The task is to find, among 14 crystals that contain lithium, a crystal whose band gap is 1.99 eV within 0.10 eV. Each candidate is calculated in turn with PBE, using Quantum ESPRESSO. Previous calculations supply the mean nearest-neighbour distance for all candidates. They are collected in the following table.

| candidate | mean nearest-neighbour distance (Å) |
|---|---|
| Li6Si2B (P-62m) | 2.4727 |
| LiScN2O7 (C2) | 1.4802 |
| LiMnPO4 (I-4) | 1.6991 |
| NaLi2CrF6 (Fm-3m) | 2.1285 |
| Li16Nb2N8O (R-3) | 2.0109 |
| Li2TaNbS6 (R3) | 2.3729 |
| Li3SeS2 (P4/mmm) | 2.6852 |
| LiAuCl2 (P3m1) | 2.3849 |
| Li6HgO4 (P4_2/nmc) | 1.9649 |
| Li2NbF6 (P-31m) | 2.0146 |
| LiTi2BiO6 (P4/mmm) | 2.0879 |
| LiAl3Ni12 (P4/mmm) | 2.5068 |
| Li3Ni3RuO8 (R-3m) | 1.9872 |
| CaLi3 (Cu3Au type) | 3.3696 |

Earlier results for crystals that contain lithium show that those with a larger mean nearest-neighbour distance mostly have a smaller band gap. This guides the choice of the next candidate.

The calculation for Li2TaNbS6, the first candidate, gives 0.85 eV. The value falls short of the target. A crystal with a smaller mean nearest-neighbour distance is next, Li3Ni3RuO8 with 1.9872 Å, and it gives 0.00 eV. The result for Li3Ni3RuO8 moved away from the target, against the rule of thumb. So the mean nearest-neighbour distance is not all that counts, and the search goes on. To bring the value up toward the target, we try LiScN2O7, with a smaller mean nearest-neighbour distance of 1.4802 Å. The result is 2.05 eV. This is the crystal sought. It was found after three runs.